A target ionisation energy among films with (100) faces that contain oxygen

The goal is to find, among 14 films with (100) faces that contain oxygen, one with an ionisation energy of 5.43 eV to within 0.10 eV. We compute the ionisation energy candidate by candidate, using PBEsol in GPAW. Here is the mean nearest-neighbour distance for every candidate, taken from earlier calculations:

\begin{tabular}{lrrr}
\hline
candidate & crystal structure & film & mean nearest-neighbour distance (Å) \\
\hline
KLaTiO4(100) & P4/nmm & 3.8 Å & 2.06 \\
SnO2(100) & I4/m & 5.3 Å & 2.03 \\
NbSi2BiO8(100) & I-4m2 & 3.4 Å & 1.72 \\
TiO2(100) & rutile & 6.9 Å & 1.87 \\
Sr2TiSnO6(100) & I4/m & 11.2 Å & 2.05 \\
ZrO2(100) & P4\_2/mnm & 9.7 Å & 2.00 \\
MgHfTiO5(100) & C2/m & 10.0 Å & 1.91 \\
Bi2SO2(100) & I4/mmm & 3.8 Å & 2.25 \\
HfTiO4(100) & I-4m2 & 7.8 Å & 1.90 \\
CsCuO(100) & Cmcm & 8.9 Å & 2.22 \\
BaCaZr2O6(100) & Imm2 & 5.8 Å & 2.07 \\
ScTaO4(100) & I-4m2 & 5.9 Å & 1.93 \\
ZrGeO4(100) & I-4m2 & 3.8 Å & 1.87 \\
TiSiO4(100) & Cmmm & 12.5 Å & 1.79 \\
\hline
\end{tabular}

So for films with (100) faces that contain oxygen, earlier results say the mean nearest-neighbour distance and the ionisation energy mostly move in opposite directions. A larger mean nearest-neighbour distance tends to mean a lower ionisation energy, and we pick on that basis.

Starting with CsCuO(100), we get an ionisation energy of 2.44 eV. The result lies below the target. The next candidate therefore has a smaller mean nearest-neighbour distance, namely ScTaO4(100) at 1.93 Å, and gives 6.36 eV. If the change between the last two results were linear, the target would sit at a mean nearest-neighbour distance of about 2.00 Å. Among those left, ZrO2(100) is closest at 2.00 Å. It gives 7.59 eV. That didn't go as expected. With ZrO2(100) we landed further from the target, so clearly the mean nearest-neighbour distance isn't all that matters. Since the result is too high, we chose BaCaZr2O6(100), whose mean nearest-neighbour distance is larger at 2.07 Å, and obtained 4.97 eV. From a straight line through the last two results, we'd want a mean nearest-neighbour distance around 2.06 Å. That points to KLaTiO4(100) (2.06 Å), with a result of 5.36 eV. This is the crystal that meets 5.43 eV, and we stop.